### Locating the biaxial strain in the (0001) plane at which W2Mo (CdI2 type) reaches a set volume per atom

We want the biaxial strain in the (0001) plane at which W2Mo (CdI2 type) has a volume per atom of 15.35 Å³, to within 0.03 Å³. The runs use PBEsol in the unnamed plane-wave code. The available settings are -1.5, -0.75, 0, +0.75 and +1.5 %. There are no runs at any other setting.

We start at 0 %. That gives 15.58 Å³. The value so far is too high. Since stretching a crystal usually gives it more volume, the next setting to try is −0.75 %, on the side that this points to. It gives 15.45 Å³. A linear estimate from the last two runs gives about −1.33 %. The closest available setting is −1.5 %, and it gives 15.33 Å³. This lies within the tolerance of the target, and the search is done.